For ScZnInO4 (R3m), we need the strain along [11-20] under uniaxial stress at which its transverse strain comes to −0.408 % within 0.080 %. We find it with LDA runs in VASP 6.6.1. We can run at -2, -1, +1 and +2 % only.

A first run at −2 % returns 0.752 %. So far the result is too high. Given that a crystal that is stretched in one direction usually shrinks across it, −1 % is the natural next step, and it gives 0.379 %. From a straight line through the two latest results, the target should lie near +1.1 %. The closest setting, +1 %, gives −0.378 %. Since this falls within the tolerance, no further run is needed.